## Finding a target transverse speed of sound among crystals that contain oxygen

To find a crystal with a transverse speed of sound of 4.80 km/s, within 0.10 km/s, candidates from a set of 13 crystals that contain oxygen are calculated one by one. The calculations use PBEsol in VASP.

The following table collects the volume per atom of the candidates, as found in earlier calculations.

| candidate | structure | volume per atom (Å³) |
|---|---|---|
| ZnCdO2 | P-4m2 | 13.89 |
| HfSiSn2O8 | Cmm2 | 11.08 |
| LaScAl2O6 | P4/mmm | 10.08 |
| CsCdP3O6 | R3 | 17.30 |
| MgZnCdO3 | Cm | 13.19 |
| ZrSi2GeO8 | C2/m | 9.43 |
| MgZn4O5 | I-4m2 | 11.84 |
| ZrHfCO | P3m1 | 12.09 |
| CsAlO2 | Fd-3m | 16.73 |
| Rb2BaMgP2O8 | P-3m1 | 13.81 |
| In2Cu3RhO6 | C2/m | 12.96 |
| Be4SO3 | P-43m | 8.56 |
| Bi2TeO2 | I4/mmm | 19.89 |

Within crystals that contain oxygen, previous results show an opposite trend between the two properties: as the volume per atom increases, the transverse speed of sound mostly decreases. The next candidate is chosen with this in mind.

First, In2Cu3RhO6 is calculated. Its transverse speed of sound is 2.43 km/s. Too low, so the next choice is Be4SO3, whose volume per atom is smaller (8.56 Å³). The result is 6.35 km/s. A linear estimate from the last two results places the target near a volume per atom of 10.30 Å³. The closest remaining candidate is LaScAl2O6, at 10.08 Å³. It gives 4.82 km/s. This crystal meets the target of 4.80 km/s, which ends the search.